Calculations with r2SCAN in the unnamed code were used to determine the strain along [0001] under uniaxial stress for which NaTi2BiO6 (R3) reaches an electronic permittivity of 5.829, within 0.010. The available runs are restricted to -0.8, 0, +0.8 and +1.6 %, and intermediate settings were not computed.

The search began at 0 %, where the value is 5.918. This is too high, and since one run does not show which way to go, we made a second run at +0.8 %, which gives 5.864. A linear estimate from the last two runs points to about +1.32 %. We used +1.6 %, as near to this as possible, and found 5.810. The search ends without a match. The settings +0.8 % and +1.6 % are neighbours, and the target of 5.829 falls between their results, yet both miss the tolerance. The closest result, 5.810, comes from +1.6 %. Interpolating linearly between the two suggests about +1.32 %.

Taken together, the runs described above are shown in the table below in the sequence in which they were done.

```
strain (%)  electronic relative permittivity
0                                      5.918
0.8                                    5.864
1.6                                    5.810
```